# The mean nearest-neighbour distance of crystals of space group P3m1 and the search for a target value

This section describes a search among 14 crystals of space group P3m1 for a mean nearest-neighbour distance of 1.818 Å, allowing 0.030 Å. Candidates are calculated one at a time with PET-MAD-S 1.6 in UPET 0.3.1.

The mean atomic mass of each candidate is already known and is listed in the table below.

| candidate | mean atomic mass (u) |
|---|---|
| TaGeSnC | 96 |
| Si2Ge | 43 |
| TaNbVC3 | 60 |
| Hf2VCN2 | 75 |
| AlGa4InP6 | 51 |
| Zn2TeSe | 84 |
| Pb2SbCl | 143 |
| Al2InBP4 | 38 |
| CdSiN2 | 42 |
| Zr3WMo2N6 | 61 |
| NbVBC | 42 |
| LiAgB2H8 | 12 |
| Mg2Zn3BeTe6 | 85 |
| YAl4BN6 | 24 |

For crystals of space group P3m1, earlier results indicate that the mean nearest-neighbour distance is mostly larger where the mean atomic mass is higher. The choice of candidates follows this trend.

Starting with TaNbVC3, we obtain a mean nearest-neighbour distance of 2.165 Å.

The result lies above the target, and we therefore turn to a crystal with a lower mean atomic mass: Al2InBP4, whose mean atomic mass is 38 u. It gives 2.255 Å.

Contrary to the rule of thumb, Al2InBP4 takes us further from the target. The mean atomic mass evidently does not decide the matter alone, and we continue. We are above the target, so a crystal with a lower mean atomic mass comes next. For LiAgB2H8, with 12 u, the value is 1.344 Å.

A straight line through the last two results puts the target at a mean atomic mass of about 26 u. Of the candidates left, YAl4BN6 comes nearest, at 24 u, and it gives 1.839 Å.

Since the result falls within the tolerance, the search ends with this crystal.